For SrCdF4 (R-3m), we look for the pressure that gives a maximum zone-centre phonon frequency without LO shift of 371 cm⁻¹ (within 3 cm⁻¹). Calculations with PBEsol in VASP 6.6.1 will tell us. Keep in mind that we cannot pick any setting we like. Runs exist for 0, 4, 8 and 12 GPa and nothing else.

Our starting point is 0 GPa. There the value is 333 cm⁻¹.

We started at the extreme setting. The value was too low. So we can only move in one direction, and 8 GPa comes next. It gives 371 cm⁻¹.

That meets the tolerance. No further runs are needed.